Which of the 10 crystals that contain tin has an effective electron mass of 0.378 mₑ, within 0.010 mₑ? We calculate the effective electron mass of one candidate after another with PBEsol in VASP 6.6.1.

The following table gives the band gap of every candidate, as found in earlier calculations.

| candidate | band gap (eV) |
|---|---|
| Sr3CaHf2Sn2O12 (P-4) | 4.1 |
| MgCdSnS3 (P3m1) | 0.5 |
| SiGeSnO6 (P1) | 2.9 |
| ZrSn2Pb3O9 (Cmmm) | 2.6 |
| Mg4SiGe2SnN8 (P1) | 2.6 |
| CaSnNCl (R3m) | 1.7 |
| SiGeSn6O16 (Immm) | 1.0 |
| BaNaNbSnO6 (F-43m) | 3.4 |
| Hf2GeSnO8 (I-4m2) | 3.2 |
| BaSn2PbO6 (Pm) | 1.0 |

Among crystals that contain tin, a larger band gap has mostly gone together with a larger effective electron mass in earlier results. This trend, which we apply only within crystals that contain tin, guides our choice.

The search starts with MgCdSnS3, for which the result is 0.271 mₑ. Since the result is below the target, we turn to a crystal with a larger band gap, namely SiGeSn6O16 (1.0 eV). It gives 0.197 mₑ. This goes against the rule of thumb, since SiGeSn6O16 lands further from the target. Other things than the band gap matter too, and the search carries on. Since the result is below the target, we turn to a crystal with a larger band gap, namely ZrSn2Pb3O9 (2.6 eV). It gives 0.309 mₑ. Taking the last two results as points on a straight line places the target at a band gap near 3.6 eV. With 3.4 eV, BaNaNbSnO6 is the nearest remaining candidate. It gives 0.378 mₑ. The search is finished after four runs, since BaNaNbSnO6 gives 0.378 mₑ and so meets the target of 0.378 mₑ.